The aim is to find which of 10 crystals that contain potassium has a mean nearest-neighbour distance of 3.19 Å, within 0.04 Å. The mean nearest-neighbour distance is calculated with PBE in VASP 6.6.1, one candidate at a time.

For all candidates, the mean atomic mass is known in advance, as shown below.

| candidate | structure | mean atomic mass (u) |
|---|---|---|
| K5NaSe3 | P-62m | 50.6 |
| KSn2Cl5 | I4/mcm | 56.7 |
| KMgCO3F | P-6m2 | 20.3 |
| K2Mg2BiSb | P4mm | 76.3 |
| K2ReBr6 | Fm-3m | 82.6 |
| K2AgAs | Cmcm | 65.2 |
| KI | CsCl type | 83.0 |
| K2TiPbO4 | I-4m2 | 49.7 |
| KLaSn2O6 | I-42m | 51.1 |
| KTaO3 | Amm2 | 53.6 |

Among crystals that contain potassium, a higher mean atomic mass has mostly gone together with a larger mean nearest-neighbour distance in earlier results, and the search uses this as a guide.

The first calculation, for KI, yields a mean nearest-neighbour distance of 3.76 Å. The result lies above the target, so the next choice is KSn2Cl5, with a lower mean atomic mass of 56.7 u. This gives 2.77 Å. Joining the last two results with a straight line points to a mean atomic mass of about 67.9 u. Among those still untried, K2AgAs (65.2 u) is nearest, and its result is 3.00 Å. A straight line through the last two results puts the target at a mean atomic mass of about 72.2 u. Of the candidates left, K2Mg2BiSb (76.3 u) comes nearest, and it gave 3.20 Å. This is the crystal the search was looking for, so no further candidates need to be checked.